At which pressure does the density of Hf2WMo3N6 (P3m1) reach 12.31 g/cm³, within 0.01 g/cm³? We answer this with calculations using PBEsol in VASP 6.6.1. Only the following settings can be used in a run: 0, 2, 4 and 6 GPa.

The first run, at 0 GPa, gives 12.17 g/cm³. The next run uses 4 GPa and gives 12.32 g/cm³. This choice follows from two facts: the value so far is too low, and pressure raises the density. The value is close enough to the target of 12.31 g/cm³, so no further run is needed. If we interpolate between the runs, the setting for exactly 12.31 g/cm³ is about 3.73 GPa.